Search over strain along [100] under uniaxial stress for a given volume per atom of Ni3PtSi3Ge (Pm)

Using VASP with LDA, a series of runs is made to locate the strain along [100] under uniaxial stress at which the volume per atom of Ni3PtSi3Ge (Pm) matches 12.686 Å³ to within 0.010 Å³. Runs may be carried out at -3, -1.5, 0, +1.5 and +3 %, and at no other settings.

The first run, at 0 %, gives 12.740 Å³. It is known that stretching a crystal usually gives it more volume. With the present value too high, the search therefore moves to -3 %, which returns 12.643 Å³.

The last two points, joined by a straight line, meet the target at around -1.7 %. Taking the nearest available setting, -1.5 %, the result is 12.682 Å³. This is within tolerance of the target, so the search ends here.